**Finding the biaxial strain in the (0001) plane that gives BaSr2Ti3O9 (P-3m1) a target volume per atom**

At what biaxial strain in the (0001) plane does BaSr2Ti3O9 (P-3m1) reach a volume per atom of 12.726 Å³, to within 0.040 Å³? To find out, we run MACE-MPA-0 calculations in MACE 0.3.16 at several settings. Only the following settings are available for runs: -2, -1, 0, +1 and +2 %.

The first run, at 0 %, gives 12.550 Å³. So far the value is too low, and stretching a crystal usually gives it more volume. That points to +2 % as the next setting, and it gives 12.909 Å³. Drawing a straight line through the last two points puts the target near +1.0 %. We run at +1 %, the closest setting we can use, and get 12.728 Å³. The run at +1 % gives 12.728 Å³, which is close enough to 12.726 Å³. That completes the search in three runs.